**Which of the crystals of four elements has the wanted formation energy**

The question was which of 17 crystals of four elements had a formation energy of -1.002 eV/atom, within 0.100 eV/atom. I calculated the formation energy for one candidate at a time with r2SCAN in VASP 6.6.1. Here is the mean atomic mass for each candidate, which was known beforehand.

| candidate | structure | mean atomic mass (u) |
|---|---|---|
| La2AlGaO6 | R-3 | 47.05 |
| NbW2Si4Ge2 | C2/m | 79.80 |
| Al2Ga3BN6 | P3m1 | 29.83 |
| ZnCu2PbSe4 | I-4 | 89.44 |
| ZrTaNb4N6 | Cm | 60.65 |
| K6SbPTe8 | Amm2 | 88.01 |
| Al2In5Sb2N5 | R3m | 67.26 |
| Nb3WMo2C3 | P3m1 | 76.72 |
| In3BiTe4Se2 | Imm2 | 122.18 |
| Mg3Si2GeSb6 | P31m | 77.69 |
| CsKNa2Au4 | Pmmm | 125.73 |
| Al2GaInSb4 | Cm | 90.69 |
| Y2Sc5AlN8 | C222 | 33.85 |
| TaIr2WO8 | Cmm2 | 73.10 |
| SrCaCu2P2 | P-3m1 | 52.79 |
| Sr2MgTeO6 | Fm-3m | 42.31 |
| Na4ReSN2 | P4/mmm | 42.28 |

In earlier results for crystals of four elements, the formation energy was mostly higher when the mean atomic mass was higher, which I used to pick the next candidate.

I started with La2AlGaO6, which gave -3.347 eV/atom. That was too low, so I took a crystal with a higher mean atomic mass next: In3BiTe4Se2, with a mean atomic mass of 122.18 u. It gave -0.208 eV/atom. That was too high, so I took a crystal with a lower mean atomic mass next: Al2GaInSb4, with a mean atomic mass of 90.69 u. It gave -0.237 eV/atom. Too high, so I moved to a lower mean atomic mass and tried Al2In5Sb2N5, whose mean atomic mass is 67.26 u. The result was -0.161 eV/atom. The step to Al2In5Sb2N5 led away from the target, against expectation, so the mean atomic mass did not tell the whole story. The search continued. Since the value was too high, I went for SrCaCu2P2, with a lower mean atomic mass of 52.79 u. It came out at -0.972 eV/atom. With this crystal inside the tolerance, the search was complete after five runs.